This memo covers a search through 8 crystals of space group P6_3mc for a refractive index of 2.306, with a tolerance of 0.040. I run PBEsol calculations in Quantum ESPRESSO on one candidate at a time. The candidates and their band gaps, taken from earlier calculations, are listed below.

```
candidate  band gap (eV)
CuCSN               1.86
Zn3SeS2             1.56
GeC                 2.05
AlGa2N3             2.50
ZnS                 2.12
TiGeO4              4.39
MgS                 3.32
HfGeO4              4.58
```

Earlier results for crystals of space group P6_3mc show that those with a larger band gap mostly have a lower refractive index. This relation guides the choice among the candidates.

1. I began with MgS. Its refractive index comes out as 2.037.
2. Below the target, so next comes AlGa2N3, whose band gap is smaller at 2.50 eV. It gives 2.320.

That matches the target of 2.306, and the search ends after two runs.